Selecting from crystals of space group P2_1/c by minimum direct gap

We search 13 crystals of space group P2_1/c for a minimum direct gap of 3.437 eV within 0.200 eV, calculating each candidate separately with PBEsol in Quantum ESPRESSO.

Each candidate comes with a known mean atomic mass, listed below.

| candidate | mean atomic mass (u) |
|---|---|
| LiYO2 | 32.0 |
| LiSe2C | 44.2 |
| CsInSe3 | 96.9 |
| CsHSO4 | 32.9 |
| ZrO2 | 41.1 |
| NaBO2 | 16.4 |
| LiNbO3 | 29.6 |
| MgSc2ZrO6 | 30.1 |
| LiBO2 | 12.4 |
| RbAuCl4 | 70.7 |
| BaPS3 | 52.9 |
| LiCO2 | 12.7 |
| La2MgZrO6 | 48.9 |

Among crystals of space group P2_1/c, a higher mean atomic mass mostly goes with a smaller minimum direct gap, according to earlier results. The search uses this to pick candidates. The search begins with LiBO2, which gives 5.477 eV. The result exceeds the target. We pick LiSe2C, with a higher mean atomic mass of 44.2 u, and obtain 0.795 eV. A straight line through the last two results puts the target at a mean atomic mass of about 26.3 u. Among the remaining candidates, LiNbO3 comes nearest (29.6 u), and it gives 3.448 eV. This crystal meets the target, and the search ends.